**A crystal with a given electron affinity among films with (110) faces**

Among 11 films with (110) faces, one with an electron affinity of 4.402 eV (tolerance 0.090 eV) is sought. Each candidate is calculated in turn with PBE in Quantum ESPRESSO 7.5. The geometries come from an earlier relaxation with PBEsol.

Known band gaps of the candidates, from earlier calculations:

| candidate | crystal structure | film | band gap (eV) |
|---|---|---|---|
| GaIn2N3(110) | – | 11 Å, Ga at the surface | 0.40 |
| AlN(110) | – | 9 Å, Al at the surface | 1.05 |
| Si(110) | diamond | 3.8 Å, H-capped | 2.14 |
| GaInP2(110) | I-42d | 8.0 Å | 1.32 |
| Ba2PtH6(110) | Cmce | 5.4 Å | 2.06 |
| In2BN3(110) | – | 11 Å, B at the surface | 0.15 |
| Pb5TeSe4(110) | C2/m | 8.2 Å | 0.98 |
| Cd5Te2S3(110) | – | 10 Å, Te at the surface | 0.93 |
| InSb(110) | zinc blende | 11.5 Å | 0.61 |
| Sc3AlInN5(110) | I4mm | 8.9 Å | 0.86 |
| GaAlN2(110) | P4/mmm | 8.3 Å | 1.01 |

Guide: for films with (110) faces, earlier results show a smaller electron affinity mostly where the band gap is larger.

The first run, for Pb5TeSe4(110), gives 3.646 eV.

Too low. Next is InSb(110), whose band gap is smaller (0.61 eV). Result: 3.881 eV.

Below the target, so a smaller band gap is needed: GaIn2N3(110), at 0.40 eV, gives 5.102 eV.

Result: none found. The results so far and the search rule place the wanted band gap between 0.40 eV and 0.61 eV, but no untried candidate lies in that range. Closest: InSb(110), with 3.881 eV.